**The share of Zr replaced by Ti at which ZrH2 (I4/mmm) reaches a target density of states near the Fermi level**

This section looks at the density of states near the Fermi level of ZrH2 (I4/mmm). We look for the share of Zr replaced by Ti where it equals 0.374 states/eV per atom, within 0.004 states/eV per atom. All runs use PBE in CP2K 2026.2. The crystal structures were relaxed with PBEsol before these calculations. Only the following settings are possible for the runs: 0, 25, 50, 75 and 100 %.

The first result, at 100 %, is 0.385 states/eV per atom. The search started at one end of the range, and the result was too high. That leaves only the settings on one side. I chose 75 % for the next run. The result was 0.366 states/eV per atom. The settings 75 % and 100 % are neighbours. The target of 0.374 states/eV per atom lies between their results. Neither result is within the tolerance. The closest one is 75 %, with 0.366 states/eV per atom. A straight line between the two results reaches the target at about 86 %.